# How share of P replaced by Sb controls the volume per atom of In3AsP2 (P3m1)

At what share of P replaced by Sb does the volume per atom of In3AsP2 (P3m1) reach 34.2 Å³, within 0.3 Å³? Calculations with PBE in VASP 6.6.1 answer this. Each run must use one of the listed settings. These are 0, 25, 50, 75 and 100 %.

Run one is at 25 %. It yields 29.1 Å³. The result is too low. One run says nothing about direction. So 50 % is tried. The result is 30.7 Å³. Still short of the target. Going further, to 75 %, gives 32.5 Å³. Draw a straight line through the last two results. It hits the target at about 99 %. We run the nearest setting, 100 %, and get 34.2 Å³. Close enough. The target of 34.2 Å³ is reached, and the search ends after four runs.